I looked for a crystal among 14 crystals of space group I4mm whose Debye temperature is 377.0 K, allowing 10.0 K either way, using PET-OMat-S in UPET on one candidate at a time.

Below is the volume per atom of each candidate, taken from earlier calculations.

| candidate | volume per atom (Å³) |
|---|---|
| TiCu2AgW | 14.737 |
| TmFe2SiGe | 15.178 |
| CaLa3In4 | 30.414 |
| TiTaVC3 | 10.233 |
| Ta2V2Si4As3P | 15.130 |
| NbW2Si3Ge3 | 14.895 |
| YInAg | 23.712 |
| VW2Si3Ge3 | 14.295 |
| BaCuSn3 | 27.582 |
| LaGa3Rh | 20.210 |
| CaZn3Ga | 19.475 |
| CoNiPtSi6 | 14.055 |
| TaW2Si3Ge3 | 14.861 |
| Ta4Cr3RuN4 | 11.451 |

The choice is guided by earlier results for crystals of space group I4mm, where a larger volume per atom has mostly come with a lower Debye temperature.

1. For LaGa3Rh, the first candidate, I get 218.2 K.
2. That is too low, so I take a crystal with a smaller volume per atom: VW2Si3Ge3, with 14.295 Å³. It gives 513.4 K.
3. The last two results define a straight line that reaches the target at a volume per atom of about 17.028 Å³. Of the candidates not yet calculated, TmFe2SiGe (15.178 Å³) is closest, and its result is 376.4 K.

That matches the target of 377.0 K, so the search ends here after three runs.